For SiC (R3m), the aim was to find the biaxial strain in the (0001) plane at which the volume per atom reaches 10.727 Å³, to within 0.030 Å³. The calculations were made with EDIP in LAMMPS 22 Jul 2025. As it stands, we can compute results at 0, +1.2, +2.4 and +3.6 % and at no other settings.

I began at 0 %, which gave 10.377 Å³.

With the result too low, I relied on the fact that stretching a crystal usually gives it more volume. That points towards +2.4 %, which gave 10.740 Å³.

As this is within the tolerance, no further runs were needed. The search took two runs in total.

Interpolating between the runs, exactly 10.727 Å³ would be reached at about +2.31 %.